The aim is to find the thickness of a hydrogen-capped film with (001) faces at which the ionisation energy of Sn (diamond) reaches 4.770 eV, within 0.020 eV. This is determined by calculations with PBEsol in VASP. Runs can be performed at 6.5, 9.8, 13.1 and 16.3 Å, and at no other setting.

The first run, at 13.1 Å, gives 4.640 eV. Being too low, and with the direction not yet known from one run, the result calls for a second run at 16.3 Å. This gives 4.562 eV. Since the result moved away from the target, the next setting, 9.8 Å, lies on the other side. It gives 4.778 eV. This lies within the tolerance of the target value, and the search ends here.